The share of Si replaced by Ge at which the lattice parameter a of PdSi (Pnma) reaches 5.664 Å, within 0.007 Å, is determined from calculations with PET-MAD-S 1.6 in UPET. The set of settings for which runs are possible is limited to 0, 25, 50, 75 and 100 %.

The search is started at 50 %, which yields 5.691 Å. With the value too high and the direction of change not yet known, a second setting, 0 %, is tried. This gives 5.619 Å.

The last two runs define a straight line that meets the target near 31 %. The closest setting that can be used is 25 %, which gives 5.663 Å. The target value, 5.664 Å, is thus reached within the tolerance, and the search was stopped.

The calculations discussed in this section are collected below, listed in the order in which they were made.

| share replaced (%) | a (Å) |
|---|---|
| 50 | 5.691 |
| 0 | 5.619 |
| 25 | 5.663 |